We are looking for a crystal among 15 crystals of the Cu3Au type with a lattice parameter a of 3.5548 Å, give or take 0.0300 Å. Each candidate is calculated in turn with PBE in VASP 6.6.1. The table below gives the mean atomic mass of each candidate, which is known beforehand.

\begin{tabular}{lr}
\hline
candidate & mean atomic mass (u) \\
\hline
CuAu3 & 163.6 \\
InNi3 & 72.7 \\
TaMo3 & 117.2 \\
Fe3Si & 48.9 \\
TaCo3 & 89.4 \\
MgPd3 & 85.9 \\
AuSn3 & 138.3 \\
LiGa3 & 54.0 \\
Hf3Ag & 160.8 \\
NiPt3 & 161.0 \\
TaRh3 & 122.4 \\
Ag3Hg & 131.1 \\
Cu3As & 66.4 \\
LuPt3 & 190.1 \\
VPd3 & 92.6 \\
\hline
\end{tabular}

Among crystals of the Cu3Au type, a higher mean atomic mass has mostly gone together with a larger lattice parameter a in earlier results, which helps guide the choice here.

1. We start with LuPt3, which gives 4.0862 Å.
2. That is too high, so we pick a crystal with a lower mean atomic mass next: TaMo3, whose mean atomic mass is 117.2 u. It gives 4.0601 Å.
3. Too high, so the next candidate should have a lower mean atomic mass. We take Fe3Si (48.9 u) and get 3.5703 Å.

So this crystal matches within the tolerance, and the search stops here.